The goal is a minimum direct gap of 2.657 eV, within 0.090 eV, and the candidates are 11 crystals that contain indium. Calculations with rev-vdW-DF2 in CP2K are done for one candidate at a time.

The known mean atomic mass of all candidates is listed below.

```
candidate          mean atomic mass (u)
Al2GaInN4 (P-42m)                 36.82
NaInBr4 (R-3m)                    76.24
Al5InAs6 (P3m1)                   58.27
InSbTe2Se (Cm)                   114.15
InBN2 (I-42d)                     38.41
ScAl4InN6 (Cm)                    29.31
Ga2InN3 (Imm2)                    49.38
Al3InSbP3 (Pmm2)                  51.31
LiInTe2 (P-4m2)                   94.24
AlIn4AsP4 (Imm2)                  68.51
VIn2PO8 (Amm2)                    36.63
```

In earlier results for crystals that contain indium, the mean atomic mass and the minimum direct gap mostly move in opposite directions, so that a higher mean atomic mass tends to mean a smaller minimum direct gap. The candidates are picked with this in mind.

The first candidate is Al2GaInN4, and its minimum direct gap comes out at 1.743 eV. The result is below the target. We therefore move to a crystal with a lower mean atomic mass, namely ScAl4InN6 (29.31 u), which gives 2.891 eV. From the last two results, a straight line reaches the target at a mean atomic mass of roughly 30.84 u. The remaining candidate closest to this is VIn2PO8, at 36.63 u, and it gives 2.680 eV. The result lies within the tolerance, which makes this the crystal the search set out to find.